**Screening crystals that contain silicon for a wanted value of density**

Here I look among 12 crystals that contain silicon for one with a density of 7.10 g/cm³ within 0.20 g/cm³, calculating each candidate in turn with PBEsol in CP2K.

Below is the mean atomic mass of every candidate, known before the search.

```
candidate,structure,mean atomic mass (u)
CoNiSi2,Pmc2_1,43.4
LaIrSi3,I4mm,83.1
SiGeSn2O8,Immm,38.8
CoPtRu2Si8,R-3m,56.7
HfSi2GeO8,P3,36.3
Si5GeSn2C4,Pm,41.5
ZrNi6Si6,P6/mmm,47.1
Co3RuSi4,R3,48.8
CaSiO3,cubic perovskite,23.2
NiPtSiGe,Pmn2_1,88.6
Ca6AuSiN2,Fm-3m,49.4
SiGe3,Cm,61.5
```

Among crystals that contain silicon, a higher mean atomic mass has mostly gone with a higher density in earlier results, and this guides my choice. I start with SiGeSn2O8, whose density comes out as 6.04 g/cm³. Since that falls short, I pick Co3RuSi4, with the higher mean atomic mass of 48.8 u. Its result is 7.17 g/cm³. This crystal meets the requirement, and the search ends.